For CdS (zinc blende), we want to find the thickness of a film with (110) faces at which the band gap comes to 2.05 eV, within 0.03 eV. We answer this with calculations using rSCAN in VASP 6.6.1. These calculations did not relax the structures themselves. The structures had already been relaxed with PBE. The settings available to us are limited to 4.2, 8.4, 12.6 and 16.8 Å, so the search has to stay within these values.

We begin at 12.6 Å. This first run gives 1.86 eV. This is too low. From one run alone we cannot tell which way to move, so a second run is made at 16.8 Å. It gives 1.75 eV. The result moved away from the target, so we reverse the direction and run at 4.2 Å. It gives 2.44 eV. The results at 4.2 Å and 12.6 Å lie on either side of the target. A setting between them, 8.4 Å, is the natural next choice. It gives 2.04 eV. This is close enough to the target of 2.05 eV, so the search ends after four runs.

Here is a summary of each run in this example, in the same order as they were carried out.

| thickness (Å) | band gap (eV) |
|---|---|
| 12.6 | 1.86 |
| 16.8 | 1.75 |
| 4.2 | 2.44 |
| 8.4 | 2.04 |